## Finding the biaxial strain in the (100) plane that gives Ba2TiSnO6 (P4/mmm) a chosen density

The biaxial strain in the (100) plane is varied until the density of Ba2TiSnO6 (P4/mmm) comes to 6.61 g/cm³, within 0.01 g/cm³. The runs use PBEsol in Quantum ESPRESSO 7.5. The available settings are -1, 0, +1 and +2 %, and no others can be run.

A first run at 0 % gives 6.70 g/cm³. The current result is too high, and stretching a crystal usually lowers its density. The search therefore continues with +1 %, which gives 6.61 g/cm³. This result is close enough to the target, so no further run is needed.